The biaxial strain in the (0001) plane is sought at which Ba3CaNb2O9 (P-3m1) has a mean nearest-neighbour distance of 2.2033 Å, to within 0.0008 Å. The mean nearest-neighbour distance is calculated with PBE using VASP 6.6.1. Calculations are available only at the following settings: 0, +1, +2 and +3 %.

Run 1 is made at 0 % and gives 2.1930 Å. It is known that stretching a crystal usually moves its atoms apart. As the value was too low, the search moved to +1 %, and the result was 2.1978 Å.

A straight line through the last two runs reaches the target at about +2.1 %. The nearest available setting is +2 %, which gives 2.2028 Å. This meets the target within the tolerance. In total, three runs were needed.